The search covers 9 films that contain cobalt, and ends when a candidate with a maximum atomic spin moment of 2.041 μB, within 0.010 μB, is found. Each r2SCAN calculation is done in VASP 6.6.1. These calculations start from structures that had already been relaxed with PBE.

For reference, the table below lists the density of states near the Fermi level of every candidate from previous calculations.

<table>
<tr><th>candidate</th><th>crystal structure</th><th>film</th><th>DOS within 0.2 eV of the Fermi level (states/eV per atom)</th></tr>
<tr><td>CoNiCu(110)</td><td>I4mm</td><td>3.5 Å</td><td>0.79</td></tr>
<tr><td>CoNiPd(11-20)</td><td>P3m1</td><td>5.3 Å</td><td>0.89</td></tr>
<tr><td>Co5Ru(001)</td><td>P2/m</td><td>18.6 Å</td><td>0.79</td></tr>
<tr><td>CoNi3Pd2(010)</td><td>Amm2</td><td>7.5 Å</td><td>1.07</td></tr>
<tr><td>Al2CoCuRu2(100)</td><td>Cmmm</td><td>4.1 Å</td><td>0.74</td></tr>
<tr><td>Al3Co5Cu5Sn2(100)</td><td>–</td><td>7 Å, Sn at the surface</td><td>0.59</td></tr>
<tr><td>Co2PtRuSi4(100)</td><td>–</td><td>9 Å, Pt at the surface</td><td>0.35</td></tr>
<tr><td>Co3Cu2(001)</td><td>Immm</td><td>12.6 Å</td><td>0.80</td></tr>
<tr><td>CoCu(11-20)</td><td>R-3m</td><td>7.5 Å</td><td>0.62</td></tr>
</table>

The choice is guided by earlier results for films that contain cobalt: in these, the maximum atomic spin moment is mostly larger where the density of states near the Fermi level is higher.

The first calculation, for CoCu(11-20), gives a maximum atomic spin moment of 2.023 μB. Since this lies below the target, the next candidate is CoNiCu(110), with a higher density of states near the Fermi level of 0.79 states/eV per atom. It gives 2.035 μB. That matches the target of 2.041 μB, and the search stops after two runs.